# Using the share of Br replaced by I to reach a given Debye temperature for K2PtBr4 (P4/mmm)

For K2PtBr4 (P4/mmm), which share of Br replaced by I gives a Debye temperature of 131.57 K, to within 0.70 K? Calculations with MACE-MPA-0+D3(BJ), run in MACE, will tell us. Calculations are possible at 25, 50, 75 and 100 %, but not at any setting in between.

We start at 75 %, which gives 124.67 K.

The result is below the target. To find which way to go, we make a second run at 50 %, which gives 128.98 K.

From a straight line through the two most recent points, the target lies near 35 %. At 25 %, the nearest available setting, the result is 131.27 K.

This is within the tolerance, so the search stops here.